# Which pressure brings the maximum zone-centre phonon frequency without LO shift of VO2 (P4_2/mnm) to a set value

We look for the pressure that brings the maximum zone-centre phonon frequency without LO shift of VO2 (P4_2/mnm) to 818 cm⁻¹, allowing a deviation of 2 cm⁻¹. The runs are HSE06 calculations carried out in the unnamed plane-wave code. Here the available settings are 0, 2.5, 5 and 10 GPa, and results exist for no others.

We begin at 10 GPa and obtain 864 cm⁻¹.

We started at one end of the available settings, and the value there is too high. Only the settings on the opposite side can help, so the next run uses 2.5 GPa and yields 830 cm⁻¹.

A straight line through the last two runs reaches the target at about -0.1 GPa. The nearest available setting is 0 GPa, which gives 817 cm⁻¹.

This meets the target of 818 cm⁻¹ within the tolerance, which ends the search.